The aim is to find the biaxial strain in the (001) plane at which the volume per atom of TaNbP2 (Pc) reaches 15.404 Å³ within 0.030 Å³. Each run uses PET-OMat-S+D3(BJ) in UPET. Only the settings -2, -1, 0, +1 and +2 % are available for calculation.

At 0 %, the first run yields 15.543 Å³. The search has so far given a value that is too high. We used the fact that stretching a crystal usually gives it more volume to choose the next setting. That setting is -2 %. The result is 15.229 Å³. From a straight line through the last two results, the target lies at about -0.9 %. The next run is at -1 % and gives 15.385 Å³. This result matches the target of 15.404 Å³ within the tolerance. The search ends here, after three runs.